# Finding the pressure that gives SiO2 (P3_121) a target minimum optical phonon frequency

This search looks for the pressure that brings the minimum optical phonon frequency of SiO2 (P3_121) to 147 cm⁻¹ within 1 cm⁻¹, using VASP with LDA. The set of settings that can be run is fixed to 0, 3, 6, 9 and 12 GPa.

The first run, at 0 GPa, gives 129 cm⁻¹.

With the first run at the end of the range already too low, every remaining candidate lies on one side. The workflow picks 6 GPa and obtains 147 cm⁻¹. Since the value is within the tolerance, the workflow stops at this point.